## Choice of strain along [001] under uniaxial stress for a target volume per atom of GeSnSe2S2 (Pm)

We search for the strain along [001] under uniaxial stress that brings the volume per atom of GeSnSe2S2 (Pm) to 21.58 Å³, within 0.01 Å³, using LDA calculations in CP2K 2026.2. Only the settings 0, +0.8, +1.6 and +2.4 % are accessible to the calculations.

Starting at 0 %, the result is 21.53 Å³. The value so far is too low. Since stretching a crystal usually gives it more volume, the next setting is +1.6 %, which gives 21.62 Å³. By linear estimate from the last two runs, the target lies at about +0.89 %. The run at +0.8 %, the nearest setting available, gives 21.58 Å³. The result is within tolerance, which ends the search after three runs.